# Tuning the volume per atom of VFeSb (half-Heusler) by share of Sb replaced by Bi

For VFeSb (half-Heusler), we look for the share of Sb replaced by Bi that gives a volume per atom of 16.423 Å³ within 0.060 Å³. The volume per atom is calculated with PBEsol, using the unnamed plane-wave code. Only the following settings can be used in a run: 0, 25, 50, 75 and 100 %.

We start at 25 %. The result is 15.880 Å³. The result is too low, and one point does not give a direction. A second run at 50 % gives 16.162 Å³.

A straight line through the last two runs reaches the target at about 73 %. The nearest available setting is 75 %, and it gives 16.450 Å³. This result is within the tolerance, and the search ends after three runs.